## Finding the biaxial strain in the (001) plane that gives Ge3Sn3N8 (Pm) a target volume per atom

At which biaxial strain in the (001) plane does the volume per atom of Ge3Sn3N8 (Pm) reach 13.642 Å³, within 0.020 Å³? We answer this with a series of PBEsol calculations in VASP. Because the runs could be performed only at -2.25, -1.5, -0.75 and 0 %, the search for the wanted value is restricted to these settings.

Starting at 0 %, the calculation returns 14.057 Å³. The value so far was too high. Because stretching a crystal usually gives it more volume, the next run used -0.75 %, which gave 13.924 Å³. The straight line through the two latest points crosses the target at about -2.34 %, and the nearest available setting, -2.25 %, yields 13.655 Å³. This lies within the tolerance, so the search ends here.